## Tuning the lattice parameter a of CuAu (P4/mmm) by pressure

The aim is to determine at which pressure the lattice parameter a of CuAu (P4/mmm) reaches 2.804 Å, within 0.003 Å. This is addressed with calculations at the PBEsol level in the unnamed code. Calculations are available only at 0, 5, 10 and 20 GPa.

The first run, at 0 GPa, gives 2.826 Å. Pressure usually shortens the lattice parameters, as is known. As the value so far is too high, the search continues with 10 GPa, which produces 2.786 Å.

A straight line through the two most recent results suggests the target near 5.5 GPa. The closest available setting is at 5 GPa, and there the value is 2.805 Å. This satisfies the tolerance. The search therefore ends, having required three runs in total.